The biaxial strain in its plane at which the band gap of WMoS4 (single layer) reaches 1.747 eV, within 0.020 eV, was determined from LDA (VWN) calculations performed with FLEUR MaX-R8.1. The crystal structures had been relaxed beforehand with PBEsol. No runs are possible at settings other than 0, +0.75, +1.5 and +2.25 %.

The search was started at 0 %, where 1.812 eV was found.

The first run sat at the edge of the available settings and exceeded the target. The search therefore moved inward to +1.5 %, where the result was 1.567 eV.

Linear estimation from the last two runs gives approximately +0.40 %. The calculation was therefore performed at +0.75 %, the nearest setting available, and gave 1.742 eV.

This is within the tolerance, and the search was therefore ended.